The band gap of LiBiTeSe (Pmn2_1) depends on the strain along [001] under uniaxial stress. We look for the strain along [001] under uniaxial stress at which it equals 0.838 eV, within 0.010 eV. All runs use PBEsol in VASP. Only the settings 0, +1, +2 and +3 % are available for the calculations.

The first run is at +3 %. It gives 0.957 eV. The first setting lies at the end of the range. Its value is too high. So the search continues on the one side that is left, with +1 %. This gives 0.845 eV. That is close enough to 0.838 eV. No further run is needed.